The following runs, performed with PBE+D3(BJ) in GPAW, seek the biaxial strain in the (0001) plane that brings the density of VSeS (P-6m2) to 5.129 g/cm³, with a tolerance of 0.020 g/cm³. Calculations are available only at the following settings: -2, -1, 0, +1 and +2 %.

The search begins at -2 %, where the result is 5.197 g/cm³.

So far the result is too high. It is known that stretching a crystal usually lowers its density. The search therefore moves to -1 %, which yields 5.125 g/cm³.

The result is within the tolerance, so no further run is needed. In total, two runs were made.

If the runs are interpolated, a value of precisely 5.129 g/cm³ corresponds to a setting of approximately -1.06 %.